**Finding a suitable change in volume per atom among point defects in crystals that contain selenium**

One by one, 11 point defects in crystals that contain selenium are calculated with r2SCAN+D3(BJ) in GPAW 26.7.0, with the goal of finding a change in volume per atom of 4.7 % within 0.2 %.

Earlier calculations provide the distance to the site's neighbours for all of the candidates, summarised in the table that follows.

| candidate | crystal structure | defect | mean distance to neighbours (Å) |
|---|---|---|---|
| ZrSnSeS3 | P3m1 | Cl-doped, cell of 24 atoms | 2.7595 |
| Ga3InSe3S | P3m1 | Sn-doped, cell of 32 atoms | 2.6576 |
| NbMoSe4 | P-6m2 | 25% Bi | 2.9683 |
| Nb4Se3S5 | P3m1 | 20% Cl | 2.5412 |
| NbSe2 | CdI2 type | 11.1% Bi | 2.7766 |
| NbW3SeS7 | P3m1 | 14.3% Sb | 2.8896 |
| Mo2TeSeS2 | P3m1 | Bi-doped, cell of 24 atoms | 2.8663 |
| GaInSe2 | P-3m1 | Pb-doped, cell of 32 atoms | 2.7706 |
| W4Se3S5 | Pm | 25% V | 2.4023 |
| TaMoSeS3 | P3m1 | 16.7% As | 2.5200 |
| GeSnSe3S | P3m1 | Bi-doped, cell of 24 atoms | 2.8512 |

Earlier results for point defects in crystals that contain selenium show that those with a larger distance to the site's neighbours mostly have a larger change in volume per atom. This trend guides the choice among the candidates.

The search starts with TaMoSeS3 with 16.7% As, whose change in volume per atom is found to be 0.9 %. This is too low, so a crystal with a larger distance to the site's neighbours is chosen next: Bi-doped Mo2TeSeS2, with a distance to the site's neighbours of 2.8663 Å. It gives 0.1 %. The result for Bi-doped Mo2TeSeS2 moved away from the target, against the rule of thumb, so the distance to the site's neighbours is evidently not all that matters. The search continues. As the value is too low, the next candidate should have a larger distance to the site's neighbours. For NbMoSe4 with 25% Bi, with 2.9683 Å, the calculation gives 4.7 %. The search thus ends with this crystal, which matches the target of 4.7 % within the tolerance. In total it took three runs.